For Ti2Ag (I4/mmm), the biaxial strain in the (001) plane is sought at which the basal-plane Drude plasma energy equals 3.525 eV to within 0.030 eV. The runs are done with PBEsol in the unnamed plane-wave code. Runs are available only at -1.5, 0, +1.5 and +3 %.

The run at 0 % comes first and gives 3.682 eV. This is too high, and one run does not show which way to go. A second run at +3 % gives 3.429 eV. By a straight line through the two latest values, the target lies at about +1.9 %. At +1.5 %, the nearest setting, the result is 3.530 eV. The value is close enough to the target, so no further run is needed. The search took three runs.